The thickness of a hydrogen-capped film with (111) faces at which the band gap of C (diamond) comes to 3.161 eV, within 0.010 eV, is sought. Calculations were performed with r2SCAN in GPAW. No settings other than 4.1, 6.2, 8.2 and 10.3 Å were considered in the calculations.

A first run is made at 4.1 Å. It gives 3.451 eV. The extreme setting used first gave too high a value. Consequently, only the settings on one side were left to be tried, and the run with 6.2 Å followed, yielding 3.298 eV. The last step went the right way but not far enough, so 10.3 Å, further on, is taken next. It gives 3.154 eV. The target 3.161 eV is thereby reached within the tolerance, and no further runs were made.